The mean nearest-neighbour distance of TiN (rock salt) is to reach 2.116 Å within 0.001 Å. The biaxial strain in the (110) plane needed is found by calculations with PBE in VASP 6.6.1. The available settings are limited to -0.5, 0, +0.5 and +1 %.

First run at 0 % gives 2.126 Å. It is known that stretching a crystal usually moves its atoms apart. With the value too high, this favours -0.5 %, which gives 2.115 Å. The search is complete after two runs, as this result lies within tolerance.